### Search for the biaxial strain in the (0001) plane that gives NaSbO3 (R-3) the wanted band gap

Here the question is at what biaxial strain in the (0001) plane the band gap of NaSbO3 (R-3) comes to 2.746 eV within 0.010 eV, and it is answered by LDA calculations run in CP2K. At -1, -0.5, 0, +0.5 and +1 %, and at no other setting, runs could be performed.

The search begins at 0 %, where the result is 2.636 eV. To see which way to move from a value that is too low, the setting is changed to −0.5 %, where the result is 2.717 eV.

Still short of the target, the search continues further on at −1 %, where the result is 2.789 eV. The settings −1 % and −0.5 % are neighbours among those available, and the target of 2.746 eV lies between their results. Neither result is within the tolerance, however. The closer of the two is −0.5 %, with 2.717 eV, and a straight line between the two results reaches 2.746 eV at about −0.70 %.

The table below collects every run from the preceding text, in the order of execution.

| strain (%) | band gap (eV) |
|---|---|
| 0 | 2.636 |
| −0.5 | 2.717 |
| −1 | 2.789 |